Searching among crystals of space group R3 that contain oxygen for a target effective hole mass

Out of 8 crystals of space group R3 that contain oxygen, I looked for one with an effective hole mass of 3.7 mₑ, within 0.1 mₑ. Each candidate was calculated in turn using GLLB-SC in GPAW. The crystal structures had already been relaxed with PBE before these calculations were done. For each of the candidates, the minimum direct gap is known from previous calculations. These values are given below.

| candidate | minimum direct gap (eV) |
|---|---|
| KLiTa2O6 | 5.0 |
| ZnCdSn2O6 | 2.9 |
| AlGaIn2O6 | 4.0 |
| Li2HfWO6 | 5.3 |
| Li2TaAsO6 | 5.1 |
| NaLiNb2O6 | 5.6 |
| Li2GeTeO6 | 3.5 |
| NaLiTaNbO6 | 5.6 |

Among crystals of space group R3 that contain oxygen, previous results show that the effective hole mass is mostly larger where the minimum direct gap is larger, so the choice was guided by the minimum direct gap. For the first candidate, AlGaIn2O6, the effective hole mass is 2.0 mₑ. The value is below the target, so the next candidate has a larger minimum direct gap. This is NaLiNb2O6 (5.6 eV), which gives 3.7 mₑ. Since this is within the tolerance, the search ended here with the crystal that was being looked for, having needed two runs.